## Tuning the volume per atom of AlP (zinc blende) by biaxial strain in the (110) plane

At which biaxial strain in the (110) plane does AlP (zinc blende) reach a volume per atom of 21.24 Å³, within 0.05 Å³? We answer this with PBE calculations in VASP 6.6.1. Only the settings -0.8, 0, +0.8 and +1.6 % are available for runs.

At 0 %, the first result is 20.86 Å³.

It is known that stretching a crystal usually gives it more volume. As the current value is too low, the search moves to +0.8 % and obtains 21.10 Å³.

A straight line through the last two runs reaches the target at about +1.27 %. The nearest available setting is +1.6 %, which gives 21.34 Å³.

The search ends without a match. Between the neighbouring settings +0.8 % and +1.6 % the results bracket 21.24 Å³, but both miss the tolerance. +1.6 % comes closest at 21.34 Å³. Interpolating linearly, the target would be reached at about +1.27 %.